At what thickness of a film with (100) faces is the mean nearest-neighbour distance of VWSi4 (C2/m) equal to 2.545 Å, within 0.003 Å? We settle this with PBE calculations in GPAW. In this set of calculations, runs are possible at 3.9, 7.9, 11.8 and 15.7 Å and nowhere in between.

Starting at 11.8 Å, we obtain 2.537 Å.

The value is too low, and one run alone does not show the direction, so we add a run at 15.7 Å. Result: 2.547 Å.

This lands close enough to 2.545 Å, and we stop.